Finding a crystal with a chosen ionisation energy among films with (11-20) faces

This section searches 12 films with (11-20) faces for an ionisation energy of 5.49 eV within 0.07 eV. Each candidate is calculated in turn with LDA in SIESTA 5.4.2. The crystal structures come from an earlier relaxation with r2SCAN.

The table below collects the band gap of every candidate from earlier calculations.

```
candidate          crystal structure    film  band gap (eV)
CdHgSeS(11-20)                  P3m1   4.2 Å          2.033
In2SbAs(11-20)                  P3m1   4.4 Å          1.586
GaP(11-20)                  wurtzite   5.7 Å          1.057
LiTaO2(11-20)               P6_3/mmc   7.2 Å          0.223
InGaZnO4(11-20)                  R3m   6.6 Å          1.644
CuSiAsS(11-20)                   R3m   7.5 Å          0.581
AlGaPN(11-20)                   P3m1   8.7 Å          0.665
AlGa2SbAs2(11-20)               P3m1  10.3 Å          0.671
Al2PN(11-20)                    P3m1   5.2 Å          1.328
ZnCdTe2(11-20)                  P3m1  11.0 Å          1.598
PbClF(11-20)                P6_3/mmc   6.4 Å          3.106
YAlO3(11-20)                    R-3c  10.5 Å          4.088
```

For films with (11-20) faces, earlier results link a larger band gap to a mostly higher ionisation energy, and the search relies on this link.

For the first candidate, CdHgSeS(11-20), the calculation yields 6.06 eV.

We continue with Al2PN(11-20), whose band gap is smaller at 1.328 eV, because the last result is too high. This yields 5.41 eV.

A straight line through the last two results puts the target at a band gap of about 1.415 eV. Of the remaining candidates, In2SbAs(11-20) comes closest, with 1.586 eV, and gives 5.29 eV.

Contrary to the rule of thumb, In2SbAs(11-20) takes the result further from the target, which shows that the band gap is not all that counts. We continue with InGaZnO4(11-20), whose band gap is larger at 1.644 eV, because the last result is too low. This yields 6.61 eV.

This is too high, so we turn to a crystal with a smaller band gap: ZnCdTe2(11-20), with 1.598 eV, which gives 5.49 eV.

This crystal meets the target of 5.49 eV, and the search stops.